The task here is to find, among 11 crystals of four elements, a crystal whose minimum direct gap is 2.18 eV within 0.10 eV. Each candidate is calculated in turn with PBEsol in Quantum ESPRESSO 7.5.

For each candidate, the mean nearest-neighbour distance is already known from earlier calculations, and we list it below.

| candidate | structure | mean nearest-neighbour distance (Å) |
|---|---|---|
| Pb4TeSeS2 | C2/m | 3.0035 |
| Zr2HfGeO8 | Pm | 1.9084 |
| MgZnCd2O4 | Pm | 2.0215 |
| KZr2BiO6 | P4/mmm | 2.2149 |
| Ba4GeTe4Se | R3m | 3.2959 |
| Sc2AlBiO6 | R3 | 2.0023 |
| AlCuBrN | I2_12_12_1 | 2.0162 |
| HfTiSi2O8 | Immm | 1.8373 |
| GaPN2O | Cm | 1.6534 |
| ScHf2AlO7 | C2 | 1.8935 |
| Li2VSbO6 | R-3 | 1.8962 |

To guide the choice, we rely on earlier results for crystals of four elements: in these, a larger mean nearest-neighbour distance is mostly found together with a smaller minimum direct gap.

The first candidate is GaPN2O. Its minimum direct gap is 3.85 eV. Too high. Following the rule of thumb, we move to a larger mean nearest-neighbour distance and calculate KZr2BiO6 (2.2149 Å), which gives 2.59 eV. Since the value is too high, we choose Pb4TeSeS2, which has a larger mean nearest-neighbour distance of 3.0035 Å. The calculation yields 0.33 eV. The search ends here without a match. Taken together, the results so far and the rule that guided the search place the wanted crystal at a mean nearest-neighbour distance between 2.2149 Å and 3.0035 Å. However, none of the candidates still untried falls in that interval. The nearest result came from KZr2BiO6, with 2.59 eV.